### Density of Ba2LaTaO6 (C2/m) as a function of biaxial strain in the (001) plane

This section searches for the biaxial strain in the (001) plane that gives Ba2LaTaO6 (C2/m) a density of 7.373 g/cm³, with a tolerance of 0.010 g/cm³. All runs use PBEsol, as implemented in the unnamed code. The available settings are limited to -3, -2, -1 and 0 %.

A first calculation at -1 % gives 7.308 g/cm³. The value so far is too low. Since stretching a crystal usually lowers its density, the next setting is -2 %, which gives 7.379 g/cm³.

The target value 7.373 g/cm³ is reached within the tolerance, which ends the search. Interpolation between the runs places exactly 7.373 g/cm³ at about -1.92 %.